The aim is to find which of 15 crystals that contain gold has a maximum zone-centre phonon frequency without LO shift of 342.08 cm⁻¹ to within 20.00 cm⁻¹. Candidates are taken one at a time and calculated with SevenNet-0 in SevenNet. The table below gives the mean nearest-neighbour distance for each candidate, taken from earlier calculations.

```
candidate       structure  mean nearest-neighbour distance (Å)
AlCuAu       half-Heusler                               2.5620
Au4BrCl3           P4/mmm                               2.9509
CsLiAu2Cl6          I-4m2                               2.6362
TiCu2Au             F-43m                               2.6686
BaAuSi2Ge            I4mm                               2.7348
In2Au3Pd3Sn          P3m1                               2.7483
K4AgAuBiSb             Cm                               3.1748
InAgAuPd             P3m1                               2.7424
InAu2Sb             P-6m2                               2.8880
Zr2InAuO6            Pmm2                               2.0621
NiAuSn             I4/mmm                               2.6882
MnAu2Sn           Heusler                               2.9154
CuAuSn2             P-3m1                               2.7216
GaAuO3               C2/c                               2.0070
Cu3AuSn4             P2/m                               2.6613
```

In crystals that contain gold, as earlier results show, the maximum zone-centre phonon frequency without LO shift mostly decreases as the mean nearest-neighbour distance becomes larger. This served as our guide in the search.

The first candidate is K4AgAuBiSb, and its maximum zone-centre phonon frequency without LO shift comes out as 169.59 cm⁻¹. To bring the value up, we take In2Au3Pd3Sn, which has a smaller mean nearest-neighbour distance (2.7483 Å). This gives 157.11 cm⁻¹. The result for In2Au3Pd3Sn moved away from the target, against the rule of thumb, so the mean nearest-neighbour distance is not all that counts. We continue the search. To bring the value up, we take CsLiAu2Cl6, which has a smaller mean nearest-neighbour distance (2.6362 Å). This gives 331.70 cm⁻¹. This crystal therefore meets the requirement, which completes the search after three runs.